Calculations with VASP at the PBEsol level were used to find the pressure for which the lattice parameter c of AlIn3Cu4O8 (P2/m) lies within 0.002 Å of 11.601 Å. Only a fixed set of settings could be run, namely 0, 2, 4 and 6 GPa.

My first calculation was made at 0 GPa and gave 11.632 Å. The last result was too high, and because pressure usually shortens the lattice parameters, the following run used 4 GPa. It returned 11.600 Å. This falls within the tolerance, and the search was complete.